ZnCdSe2 (R3m): thickness of a film with (11-20) faces required for a given minimum direct gap

For ZnCdSe2 (R3m), the thickness of a film with (11-20) faces giving a minimum direct gap of 2.559 eV, to within 0.030 eV, was sought through a series of calculations with HSE06@PBE in GPAW. Structural relaxation had been carried out earlier with a different method, PBEsol. Calculations could be carried out only at 4.1, 6.2, 8.3 and 10.3 Å.

Starting at 10.3 Å, the calculation returned 2.339 eV. The first run, at an extreme setting, had fallen short of the target. With only one direction open, 8.3 Å came next. Its result was 2.481 eV. The direction was right but the step too short, and a run further on, at 6.2 Å, followed, giving 2.551 eV. The result lay within the tolerance around the target of 2.559 eV, so no further run was made.